## Search among crystals of space group R3m for a given volume per atom

The search is for a crystal among 12 crystals of space group R3m whose volume per atom is 29.6 Å³ within 0.7 Å³. Calculations with PBE in VASP are done for one candidate at a time.

The following table lists the mean atomic mass of the candidates, which is known beforehand.

| candidate | mean atomic mass (u) |
|---|---|
| ZrTi2Ta2Si5 | 68.9 |
| In5AsP4 | 77.3 |
| TiCrC | 37.3 |
| Mn2NiAuPb2 | 130.0 |
| Zn7SeS6 | 52.1 |
| CoNiSi2Bi2 | 98.6 |
| AlCuS2 | 38.7 |
| SiC4 | 15.2 |
| NbC | 52.5 |
| TiTa2Nb2N5 | 66.6 |
| MnCdO2 | 49.8 |
| Mg2Zn5Te6S | 83.8 |

For crystals of space group R3m, earlier results show that a higher mean atomic mass mostly goes with a larger volume per atom. This was used to guide the choice.

For In5AsP4, taken as the first candidate, 27.1 Å³ is obtained. The value is too low. A candidate with a higher mean atomic mass, Mg2Zn5Te6S at 83.8 u, was calculated next and yields 29.5 Å³. The target is met by Mg2Zn5Te6S, which gives 29.5 Å³. In total, two runs were needed.